**Search over share of Zn replaced by Hg for the target entropy at 298 K of ZnSe (zinc blende)**

For ZnSe (zinc blende), we vary the share of Zn replaced by Hg and calculate the entropy at 298 K with PBEsol in VASP until it meets 36.1 J/(K·mol of atoms), within 0.5 J/(K·mol of atoms). Our setup supports runs at 0, 25, 50 and 75 % only.

The search begins at 25 %, with a result of 39.5 J/(K·mol of atoms). This is too high, and one run does not show which way to move, so the second run goes to 75 %. It gives 46.5 J/(K·mol of atoms). The last two runs, joined by a straight line, point to roughly 1 %. At 0 %, the nearest available setting, the result is 36.2 J/(K·mol of atoms). The target of 36.1 J/(K·mol of atoms) is met within the tolerance, so no further run is needed.